**Share of V replaced by Ti as a control on the net spin moment per atom of VO2 (P4_2/mnm)**

We ask at which share of V replaced by Ti the net spin moment per atom of VO2 (P4_2/mnm) reaches 0.338 μB, within 0.010 μB, and answer this with r2SCAN calculations in GPAW. Calculations are available only at the following settings: 0, 25, 50 and 75 %.

The first run, at 50 %, gives 0.167 μB. The value is too low, but with only one point the direction is unclear. A run at 25 % gives 0.250 μB.

The value approached the target but did not reach it. Moving on to 0 %, the result is 0.333 μB. This meets the target of 0.338 μB within the tolerance, which concludes the search after three runs.